This search looks through 12 films with (0001) faces for a work function of 3.970 eV, within 0.070 eV. I ran PBEsol calculations in VASP 6.6.1 for one candidate after another. Earlier calculations provide the mean nearest-neighbour distance for all candidates. I list them here.

```
candidate,crystal structure,film,mean nearest-neighbour distance (Å)
BaSn3(0001),P6_3/mmc,5.4 Å,3.1927
Mg3Sn(0001),P6_3/mmc,13.0 Å,3.0960
CoIr(0001),–,"8 Å, Ir at the surface",2.4349
Mn3Sn(0001),P6_3/mmc,4.2 Å,2.5290
ZnAg3(0001),P6_3/mmc,9.3 Å,2.8033
Mg15Cd2Ag3(0001),–,"12 Å, Cd at the surface",3.0061
HfTi6Al(0001),–,"9 Å, Al at the surface",2.7357
Zn(0001),–,"7 Å, Zn at the surface",2.6120
AlMoSi(0001),P3_212,6.6 Å,2.5671
Y(0001),hcp,8.4 Å,3.4302
LuAl3(0001),P6_3/mmc,6.9 Å,2.7993
Sm(0001),hcp,5.9 Å,3.5696
```

Earlier results for films with (0001) faces show that those with a larger mean nearest-neighbour distance mostly have a smaller work function. I use this to guide the choice.

I started with Y(0001) and obtained 3.375 eV. The result is below the target. Next came Mg3Sn(0001), with a smaller mean nearest-neighbour distance of 3.0960 Å, which gave 3.653 eV. The two latest results, joined by a straight line, point to a mean nearest-neighbour distance of roughly 2.7149 Å. I chose HfTi6Al(0001), whose mean nearest-neighbour distance of 2.7357 Å is closest, and got 4.299 eV. From a straight line through the last two results, the target lies at a mean nearest-neighbour distance of about 2.9192 Å. The run for Mg15Cd2Ag3(0001), the nearest remaining candidate at 3.0061 Å, gave 3.986 eV. With this result inside the tolerance, I have found the crystal, after four runs.